### Picking one of the crystals of space group Pnma that contain silicon by its density

Among 10 crystals of space group Pnma that contain silicon, we looked for one with a density of 5.887 g/cm³, within 0.300 g/cm³. The density was calculated with CHGNet 0.3.0 in the chgnet package, candidate by candidate. Each candidate came with a known mean atomic mass, shown below.

| candidate | mean atomic mass (u) |
|---|---|
| HfMoSi | 100.8 |
| PtSi | 111.6 |
| VCoSi | 46.0 |
| HfSi | 103.3 |
| TiSi | 38.0 |
| CeSi | 84.1 |
| TiCoSi | 45.0 |
| MnCoSi | 47.3 |
| SiGe | 50.4 |
| HfPdSi | 104.3 |

For crystals of space group Pnma that contain silicon, earlier data linked mean atomic mass and density. A higher mean atomic mass mostly came with a higher density. That guided which candidate we tried.

We started with MnCoSi. It gave 6.609 g/cm³.

That was too high. So a crystal with a lower mean atomic mass came next: TiSi, with 38.0 u. It gave 4.260 g/cm³.

We drew a straight line through the last two results. It reached the target at a mean atomic mass of about 44.4 u. The closest remaining candidate was TiCoSi (45.0 u). It gave 5.686 g/cm³.

The crystal matched the target. We stopped here.